# Debye temperature of crystals of space group P-43m: selection of a candidate

The Debye temperature of 16 crystals of space group P-43m is calculated one candidate after another with LDA in GPAW, until one is within 30.0 K of 583.8 K.

Values of the volume per atom from earlier calculations are available for the candidates and are summarised below.

```
candidate   volume per atom (Å³)
Al4AsP3                    20.63
Hg4TeS3                    26.68
In4SbAs3                   28.64
SiSn3C4                    13.95
Au4BrN                     21.88
Li4Zn4PN3                  10.54
Y3ScPt4Sb4                 22.02
Si3SnC4                    11.35
Sn3As4                     26.19
Ga3InSb4                   28.98
Cu3PSe4                    19.63
Mg4TeSe3                   26.89
GaIn3Sb4                   31.73
SnC7                        7.77
Si3As4                     20.72
NbAg3S4                    24.81
```

Earlier results for crystals of space group P-43m show that those with a larger volume per atom mostly have a lower Debye temperature. This was used to guide the choice.

Starting with GaIn3Sb4, the calculated Debye temperature is 212.5 K. The value is below the target, and Y3ScPt4Sb4, with a smaller volume per atom of 22.02 Å³, is tried next. It gives 284.0 K. Too low a value calls for a smaller volume per atom. The next candidate, SiSn3C4 with 13.95 Å³, gives 559.8 K. This crystal is therefore the one that was looked for.